The aim is to find the biaxial strain in the (0001) plane at which Hf2Ti2NbN5 (R3m) has a volume per atom of 10.839 Å³, to within 0.008 Å³. The runs use PET-OMat-S in UPET 0.3.1. Only a fixed set of settings can be run here: -0.5, 0, +0.5 and +1 %.

A first run at +0.5 % comes out at 10.787 Å³. The value so far is too low. Since stretching a crystal usually gives it more volume, the next setting to try is +1 %. It gives 10.842 Å³. That matches 10.839 Å³ within the tolerance, so no more runs are needed.